# The pressure at which Si3N4 (I-43d) reaches a chosen volume per atom

At which pressure does Si3N4 (I-43d) have a volume per atom of 9.351 Å³, within 0.030 Å³? To find out, we run PBEsol calculations in VASP 6.6.1 at several settings. Calculations are available only at 0, 4, 8, 12 and 16 GPa, so the answer has to be chosen from among these settings.

The first run, at 0 GPa, gives 9.613 Å³.
We know that pressure lowers the volume per atom. With the value so far too high, this tells us to continue with 4 GPa, and that run yields 9.470 Å³.
Taking the last two runs as points on a straight line puts the target at roughly 7.3 GPa. Running at 8 GPa, as near to that as the settings allow, gives 9.337 Å³.
The result agrees with 9.351 Å³ to within the tolerance, and no further runs are needed.

Taken together, the runs described so far are these, listed in the order in which they were performed:

<table>
<tr><th>pressure (GPa)</th><th>volume per atom (Å³)</th></tr>
<tr><td>0</td><td>9.613</td></tr>
<tr><td>4</td><td>9.470</td></tr>
<tr><td>8</td><td>9.337</td></tr>
</table>